Screening crystals of three elements for a target mean nearest-neighbour distance

Among 15 crystals of three elements, a crystal with a mean nearest-neighbour distance of 2.7404 Å, within 0.0400 Å, is sought. The candidates are calculated individually with PBE in SIESTA 5.4.2. The table below gives the known mean atomic mass for every candidate.

| candidate | mean atomic mass (u) |
|---|---|
| CaZn2P2 (P-3m1) | 46.56 |
| TaNbS5 (Pm) | 62.02 |
| CoIrSi4 (R-3m) | 60.58 |
| Al2SbP (Pmm2) | 51.67 |
| AgWO3 (cubic perovskite) | 67.94 |
| VNiF (R3m) | 42.88 |
| In4NiCu (I422) | 96.92 |
| Ba3Cd2Bi3 (P-4m2) | 157.97 |
| YAl3Te4 (I422) | 85.03 |
| CdPbTe2 (C2/m) | 143.70 |
| CuAu3Sn4 (P2/m) | 141.16 |
| SrZrO3 (Imma) | 45.37 |
| LaAlO3 (P6_3/mmc) | 42.78 |
| ZnIr3N (Pm-3m) | 131.21 |
| Zn2SeS (P-4m2) | 60.45 |

Earlier results for crystals of three elements show that those with a higher mean atomic mass mostly also have a larger mean nearest-neighbour distance. This relation guides the choice of the next candidate.

TaNbS5 is calculated first. Its mean nearest-neighbour distance is 2.3858 Å. The last value being too low, In4NiCu follows, with a higher mean atomic mass of 96.92 u. It returns 2.7657 Å. This is the crystal that was sought, and the search ends here.